This report covers a search for the biaxial strain in the (110) plane that gives Li2O (antifluorite) a band gap of 4.831 eV within 0.007 eV, based on AM05 calculations in VASP. Calculations are restricted to the settings 0, +0.8, +1.6 and +2.4 %.

At 0 %, the first calculation yields 4.925 eV.

Setting +1.6 % was chosen next. The first run, at the end of the available range, had given a value above the target, which leaves only settings on one side. The run with +1.6 % gives 4.828 eV.

This is within tolerance of the target, and the search ends.

Interpolation gives approximately +1.551 % for an exact value of 4.831 eV.